**The volume per atom as a criterion for choosing among crystals of space group Imm2**

The task is to find a crystal with a volume per atom of 27.270 Å³, within 0.800 Å³, among 12 crystals of space group Imm2. Each candidate is calculated separately with PBE in the unnamed plane-wave code. For each candidate, the mean atomic mass is known in advance, as listed below.

| candidate | mean atomic mass (u) |
|---|---|
| SiGe5 | 65 |
| TaBi | 195 |
| RhN | 58 |
| NbTe | 110 |
| NaI | 75 |
| TiTe2 | 101 |
| Al3Ga2As5 | 60 |
| Be3S2 | 18 |
| WCl2F4 | 47 |
| Cd2S5 | 55 |
| Zn2Be3Se5 | 55 |
| CeO2 | 57 |

Earlier work on crystals of space group Imm2 shows a common tendency. Those with the higher mean atomic mass mostly also have the larger volume per atom. The next candidate is chosen with this in mind.

For RhN, the first candidate, the calculation yields 12.161 Å³.

Since the value is too low, the next candidate should have a higher mean atomic mass. For NbTe (110 u), the result is 32.299 Å³.

A straight line through the last two results puts the target at a mean atomic mass of about 97 u. Among the remaining candidates, TiTe2 comes nearest with 101 u, and it gives 27.206 Å³.

With this result the target is met within the tolerance. This crystal is the answer, and the search took three runs.